# The volume per atom of AlGa5N6 (P31m) as a function of biaxial strain in the (0001) plane

In this example, runs with PET-OMat-S in UPET are made at different settings of biaxial strain in the (0001) plane until the volume per atom of AlGa5N6 (P31m) lies within 0.040 Å³ of 12.392 Å³. The setting can take only the values 0, +1.5, +3 and +4.5 %, and each run uses one of these.

The first run, at 0 %, gives 11.561 Å³. The value so far is too low. Since stretching a crystal usually gives it more volume, the next setting is +3 %, which gives 12.115 Å³. The last two results, joined by a straight line, meet the target at about +4.5 %. At +4.5 %, the available setting closest to this, the result is 12.390 Å³. Since this value is within the tolerance, no further run is needed. In total, the search took three runs.